At what pressure does the mean nearest-neighbour distance of GeSn3O4 (C2/m) reach 2.0917 Å, within 0.0007 Å? This is determined by calculations with rev-vdW-DF2 in CP2K 2026.2. Runs can be carried out at the following settings only: 0, 1.5, 3, 4.5 and 6 GPa.

Starting at 1.5 GPa, the result is 2.0938 Å. The value obtained is too high. Physically, pressure usually brings the atoms closer together. The search accordingly proceeds to 3 GPa, with a result of 2.0902 Å. Neither 1.5 GPa nor 3 GPa gives a result within the tolerance, although the target of 2.0917 Å lies between them and no setting exists between the two. Of these, 3 GPa is closer, with 2.0902 Å. By a straight line between the two results, the target would be reached at about 2.4 GPa.